**Finding the biaxial strain in the (001) plane at which CsScCl4 (P4_2/nmc) reaches a wanted effective hole mass**

This search targets an effective hole mass of 1.959 mₑ (within 0.010 mₑ) for CsScCl4 (P4_2/nmc), varying the biaxial strain in the (001) plane. All runs use PBEsol in Quantum ESPRESSO 7.5. Runs can be performed at -2, -1, 0, +1 and +2 %, but not at any intermediate setting.

Our first run is at +2 % and gives 2.132 mₑ. A value that is too high at an end setting leaves only one direction open. Moving that way, we try 0 % next and find 2.011 mₑ. Fitting a straight line to the last two runs gives about -0.9 %. Running at -1 %, the nearest setting, yields 1.960 mₑ. This matches the target of 1.959 mₑ within the tolerance, so the search ends.